### Search over strain along [010] under uniaxial stress for a target effective electron mass in NaNO2 (Imm2)

The question addressed here is what strain along [010] under uniaxial stress gives NaNO2 (Imm2) an effective electron mass of 3.071 mₑ, within 0.008 mₑ. It is answered by a sequence of SCAN calculations in GPAW. All structures used here were previously relaxed with PBE. Calculations are available only at the following settings: -1, 0, +1 and +2 %.

The search begins at 0 %, where the result is 2.978 mₑ. Being too low, this value calls for a second run, since the direction cannot be inferred from one point. At −1 % the result is 2.912 mₑ. A straight line through the last two runs reaches the target at about +1.4 %. The nearest available setting is +1 %, which gives 3.025 mₑ. The straight line defined by the last two runs meets the target at approximately +1.8 %. The next run is therefore made at +2 %, the nearest available setting, giving 3.072 mₑ. The search concludes after four runs: at +2 % the 3.071 mₑ target is met, with 3.072 mₑ.